We look for the strain along [0001] under uniaxial stress that brings the Fermi velocity of Si3C (R3m) to 7.62 ×10⁵ m/s within 0.06 ×10⁵ m/s, using PBEsol in the unnamed code. Only -3, -2, -1 and 0 % are available as settings for the runs.

We start at 0 % and obtain 8.31 ×10⁵ m/s. We start at the end of the available settings, and the value comes out too high. The remaining settings all lie on one side, so we take -1 % next and find 7.97 ×10⁵ m/s.

The linear estimate from the last two runs points to about -2.0 %. We run at -2 %, the closest available setting, and obtain 7.62 ×10⁵ m/s. The result meets the target 7.62 ×10⁵ m/s within the tolerance, and we stop here after three runs.